In-plane stress of WB4 (Immm) as a function of biaxial strain in the (001) plane

The biaxial strain in the (001) plane is sought at which the in-plane stress of WB4 (Immm) comes to 6.5 GPa, within 0.9 GPa. The in-plane stress is calculated with PBEsol in VASP 6.6.1. Given: calculations can be carried out at -1.5, -0.75, +0.75 and +1.5 % and at no intermediate or further setting.

First run, at +0.75 %: 4.9 GPa.

It is known that more stretching needs more tensile stress. With the value too low, the search moves to +1.5 %, which gives 9.5 GPa.

No setting meets the target. The neighbouring settings +0.75 % and +1.5 % give results on either side of 6.5 GPa, but neither lies within the tolerance. The closer is +0.75 %, with 4.9 GPa. Linear interpolation between the two results reaches the target at about +1.01 %.